Among 12 films with (010) faces, I want one whose electron affinity is 4.375 eV, within 0.100 eV. I run HSE06@PBE in GPAW 26.7.0, one candidate after another. The geometries come from an earlier PBEsol relaxation. The band gap of every candidate is already known from earlier calculations. I list them here.

```
candidate         crystal structure              film  band gap (eV)
Ga2AsP(010)                      Cm            11.7 Å           1.89
SiGe5(010)                     Imm2   6.0 Å, H-capped           1.98
PdPtSe4(010)                 P2_1/c             8.9 Å           0.87
SiSn(010)                      Amm2  16.9 Å, H-capped           1.31
Al3Ga2InAs6(010)                 Cm            18.3 Å           1.50
Y2HfGeO7(010)                    Cm            13.9 Å           5.31
Ge2SnC3(010)                   Imm2  15.0 Å, H-capped           2.44
AlGaIn2As4(010)                  Cm             4.2 Å           2.21
Cd2SnO4(010)                   Pbam             9.9 Å           2.03
KCSN(010)                      Pbcm             6.6 Å           5.50
PbCO3(010)                     Pnma             7.7 Å           5.13
Li5BrCl4(010)                  Immm             7.7 Å           5.89
```

Among films with (010) faces, a larger band gap has mostly gone with a smaller electron affinity in earlier results. This guides my choice. I start with SiSn(010). Its electron affinity comes out at 3.463 eV. Too low a result was obtained, and the next candidate, PdPtSe4(010), was picked for its smaller band gap of 0.87 eV. Its result is 4.402 eV. That matches 4.375 eV, so the search ends here.